For WMoSe4 (single layer), I look for the strain along the line at right angles to a shortest lattice vector under uniaxial stress at which the electron affinity comes to 3.730 eV, within 0.006 eV, using PBE in CP2K. I can run the calculations at 0, +0.75, +1.5 and +2.25 % and at no other settings.

At 0 %, the first run comes out at 3.688 eV. A value below the target came from the very first run, which used an extreme setting. Only the settings on the opposite side are left, and +1.5 % is tried next, giving 3.772 eV. A straight line through the last two runs reaches the target at about +0.75 %. The nearest setting available is +0.75 %, and it gives 3.730 eV. That result is close enough to 3.730 eV, and the search ends after three runs.

For reference, this table collects every run from the text above, in the order in which I ran them.

```
strain (%)  electron affinity (eV)
0                            3.688
1.5                          3.772
0.75                         3.730
```